# Screening crystals that contain antimony for a given entropy at 298 K

Target: entropy at 298 K = 31.37 J/(K·mol of atoms) ± 0.50 J/(K·mol of atoms). Candidates: 11 crystals that contain antimony. Method: PBEsol in VASP, one candidate per run.

The following table gives the known mean atomic mass of all candidates.

<table>
<tr><th>candidate</th><th>mean atomic mass (u)</th></tr>
<tr><td>VFeSb (half-Heusler)</td><td>76</td></tr>
<tr><td>InAlSb2 (P-4m2)</td><td>96</td></tr>
<tr><td>Mg3Sb2 (C2/m)</td><td>63</td></tr>
<tr><td>Li2PtSb (F-43m)</td><td>83</td></tr>
<tr><td>SrCa2SbN (P4/mmm)</td><td>61</td></tr>
<tr><td>GaB2SbAs2 (I-4m2)</td><td>60</td></tr>
<tr><td>Mg4Ag4BiSb3 (P-43m)</td><td>92</td></tr>
<tr><td>Ga2SbAs (R3m)</td><td>84</td></tr>
<tr><td>MgPdSb (half-Heusler)</td><td>84</td></tr>
<tr><td>Sc4Ni3PdSb4 (P-43m)</td><td>79</td></tr>
<tr><td>Y3ScPt4Sb4 (P-43m)</td><td>132</td></tr>
</table>

In earlier results for crystals that contain antimony, the entropy at 298 K mostly rises with the mean atomic mass: a higher mean atomic mass goes with a higher entropy at 298 K. The candidates are chosen accordingly.

Calculation begins with Mg4Ag4BiSb3, which gives 40.41 J/(K·mol of atoms). The result exceeds the target. The next candidate has a lower mean atomic mass: GaB2SbAs2 (60 u), giving 23.58 J/(K·mol of atoms). A straight line through the last two results puts the target at a mean atomic mass of about 75 u. Of the crystals left, VFeSb comes nearest, with 76 u, and gives 27.04 J/(K·mol of atoms). Too low. Next: Ga2SbAs, with a higher mean atomic mass (84 u). Result: 35.99 J/(K·mol of atoms). From a straight line through the two latest results, the mean atomic mass sought is about 80 u, so Sc4Ni3PdSb4, whose mean atomic mass of 79 u is nearest among those remaining, is calculated next. It gives 30.92 J/(K·mol of atoms). With this result the crystal matches the target of 31.37 J/(K·mol of atoms) within the tolerance, and the search stops.